Target effective electron mass within crystals of space group R-3m: candidate search

The search covers 12 crystals of space group R-3m, with a target effective electron mass of 0.45 mₑ and a tolerance of 0.03 mₑ. Calculations are made with r2SCAN in GPAW, one candidate at a time.

Earlier calculations give the following values of minimum direct gap for the candidates.

\begin{tabular}{lr}
\hline
candidate & minimum direct gap (eV) \\
\hline
CsBiF4 & 5.137 \\
Cs4HgP2 & 1.322 \\
CsLaS2 & 3.010 \\
RbICl2 & 2.643 \\
Rb4HgP2 & 1.196 \\
GaInN2 & 1.172 \\
Ba2CaB2O6 & 4.982 \\
RbTaN2 & 2.119 \\
InTlS2 & 1.594 \\
YCuO2 & 2.959 \\
Li3AgSe2 & 2.014 \\
K4HgP2 & 1.370 \\
\hline
\end{tabular}

Earlier results for crystals of space group R-3m show that those with a larger minimum direct gap mostly have a larger effective electron mass. This is used to guide the choice of candidates.

The first candidate is GaInN2, with an effective electron mass of 0.25 mₑ. The result is too low. RbTaN2, whose minimum direct gap is larger at 2.119 eV, follows and gives 0.47 mₑ. The crystal sought is thus identified after two runs.